Selection of a crystal by minimum direct gap from crystals of three elements

Which of 9 crystals of three elements has a minimum direct gap of 2.56 eV, within 0.10 eV? We calculated the minimum direct gap with LAK in VASP, one candidate at a time. All structures used here were relaxed beforehand with PBEsol.

For all candidates, the mean atomic mass is known in advance, as listed below.

```
candidate  structure  mean atomic mass (u)
TaAlO4          Cmmm                    45
Cd6TeS5         P3m1                    80
YSc4N5          I4/m                    34
ScIn3O6           R3                    49
CdSnSe2        P-4m2                    97
Si5GeN8          I-4                    23
GaInS2        Pmn2_1                    62
CaZn2Sb2       P-3m1                    83
Sc2AlN3         C2/c                    26
```

Earlier results establish a tendency within crystals of three elements: those with a higher mean atomic mass mostly have a smaller minimum direct gap. The candidates were chosen with this in mind.

For ScIn3O6, the first candidate, the calculation yields 3.16 eV. As the result exceeds the target, we turned to a crystal with a higher mean atomic mass, namely GaInS2 (62 u), which yields 2.58 eV. As this value matches the target within the tolerance, the search ends with this crystal, after two runs in total.